Dependence of the density of Sc3GaCu2O8 (R-3m) on the biaxial strain in the (11-20) plane

The question here is which biaxial strain in the (11-20) plane gives Sc3GaCu2O8 (R-3m) a density of 4.83 g/cm³, within 0.01 g/cm³. It is answered by a series of r2SCAN calculations in the unnamed plane-wave code. Calculations are available only at the settings -3, -1.5, 0 and +3 %.

A first calculation at -3 % gives a value of 4.91 g/cm³. The value so far is too high. Since stretching a crystal usually lowers its density, the next run used -1.5 %, which gave 4.83 g/cm³. This is close enough to the target of 4.83 g/cm³, and the search stops.